The question is which biaxial strain in the (0001) plane brings the density of TaNb2N3 (P-6m2) to 11.17 g/cm³, within 0.05 g/cm³. Calculations with PBEsol in VASP 6.6.1 answer it. Runs are possible only at -3, -1.5, 0, +1.5 and +3 %.

The search starts at 0 %. The result is 10.62 g/cm³.

So far the result is too low. Since stretching a crystal usually lowers its density, the next setting is -3 %. It gave 11.16 g/cm³. This meets the target of 11.17 g/cm³ within the tolerance. The search stops after two runs.